Finding the number of layers that gives GeS (Pnma) the wanted band gap

This search looks for the number of layers that gives GeS (Pnma) a band gap of 2.17 eV, within 0.02 eV. All runs use HSE06@PBE in GPAW 26.7.0. Before these calculations, all structures were relaxed with rVV10. Only a fixed set of settings is available for runs, namely 1, 2, 3 and 5 layers.

Our first run is at 5 layers, with a result of 2.05 eV.

The first run already used the setting at one end of the range, and the result came out too low. That leaves only the settings on one side, so the next run uses 3 layers, which gives 2.16 eV.

That lands within the tolerance, so we are done after two runs.